I want to find which of the 8 crystals that contain sodium reaches a transverse speed of sound of 2.17 km/s, within 0.02 km/s. To answer this I calculate one candidate at a time with PBEsol+D3(BJ) in SIESTA 5.4.2. I start from the mean atomic mass, which is available for all candidates:

```
candidate         structure  mean atomic mass (u)
Na2BrCl              P4/mmm                 40.33
NaCdF3     cubic perovskite                 38.48
Na4BrCl3              Pm-3m                 34.78
Na5Li3Te4             P-43m                 53.85
NaAgAu2F8              I422                 56.40
Na4Br3Cl              Pm-3m                 45.89
NaBr              rock salt                 51.45
NaCl              rock salt                 29.22
```

Earlier results for crystals that contain sodium show that those with a higher mean atomic mass mostly have a lower transverse speed of sound. This relation guides the choice among the candidates.

I began with NaCl. Its transverse speed of sound comes out as 2.78 km/s.

That is too high, so the next candidate should have a higher mean atomic mass. I chose Na4Br3Cl, whose mean atomic mass is 45.89 u. It gives 2.18 km/s.

That matches the target of 2.17 km/s, and the search ends after two runs.